This record addresses the following question: which of 13 crystals that contain calcium has a formation energy of −0.667 eV/atom, within 0.100 eV/atom? The formation energy is calculated for one candidate at a time with PBEsol in VASP. The mean nearest-neighbour distance of each candidate is known from earlier calculations and is listed below.

\begin{tabular}{lr}
\hline
candidate & mean nearest-neighbour distance (Å) \\
\hline
CaAuP (half-Heusler) & 2.7540 \\
CaHgGeSb2 (P-6m2) & 2.8110 \\
CaY2Se4 (spinel) & 2.8055 \\
Sr2CaRuO6 (I4/m) & 2.0723 \\
Ca6MgTl (R-3m) & 3.4623 \\
CaCdO2 (P-3m1) & 2.2707 \\
Ca2Ta2O7 (Fd-3m) & 2.0508 \\
SrCaMn2O6 (P4/mmm) & 2.0314 \\
CaLi3 (Cu3Au type) & 3.3477 \\
BaCaRu2O6 (Pm) & 2.0898 \\
CaLa2HfO6 (P2\_1/c) & 2.1522 \\
Ca2ZrTaO6 (P4/mmm) & 2.1716 \\
CaCdPb (P-62m) & 3.0749 \\
\hline
\end{tabular}

Earlier results for crystals that contain calcium show that those with a larger mean nearest-neighbour distance mostly have a higher formation energy. This guides the choice of the next candidate.

1. The first candidate is BaCaRu2O6, with a formation energy of −1.825 eV/atom.
2. Since the result is below target, CaAuP is chosen for its larger mean nearest-neighbour distance of 2.7540 Å. It gives −0.623 eV/atom.

This crystal is the one that was sought, and the search ends here.